To find which of 15 crystals of three elements came to a band gap of 4.6 eV, within 0.3 eV, candidates were calculated singly in VASP 6.6.1 with HSE06. The calculations used structures previously relaxed with PBE. The following table gives the known mean atomic mass of each candidate.

```
candidate  structure  mean atomic mass (u)
GaIn3Bi4       P-43m                 156.3
B3SbP2          P3m1                  36.0
ZrSi3O8           P3                  25.3
Mg2SeS         P-4m2                  39.9
ScAlO3          Pnma                  24.0
ZnPbTe2        P-4m2                 131.9
Al5AgS8        F-43m                  35.7
Sc2TeO2       I4/mmm                  49.9
Mg4Se3S        Pm-3m                  45.8
Na3BrCl2       P-6m2                  36.6
GaInP2            Cm                  61.6
Al2SeO2       I4/mmm                  33.0
Sc2Si2O7        C2/m                  23.5
Mg3CdSe4       P-43m                  62.7
Sc3GaN4         Pmm2                  32.6
```

Among crystals of three elements, a higher mean atomic mass had mostly gone with a smaller band gap in earlier results. The choice was guided by this.

1. Na3BrCl2 was calculated first. Its band gap was 5.1 eV.
2. To bring the value down, Mg4Se3S was calculated next, its mean atomic mass being 45.8 u and thus higher. The result was 2.8 eV.
3. From the last two results, a straight line gave a mean atomic mass of about 38.6 u for the target. Mg2SeS, at 39.9 u, was the nearest remaining crystal and gave 3.7 eV.

The search stopped at this point. Its guiding rule, applied to the results obtained so far, pointed to a mean atomic mass between 36.6 u and 39.9 u. No untried candidate had a mean atomic mass in that interval. The nearest value found was 5.1 eV, for Na3BrCl2.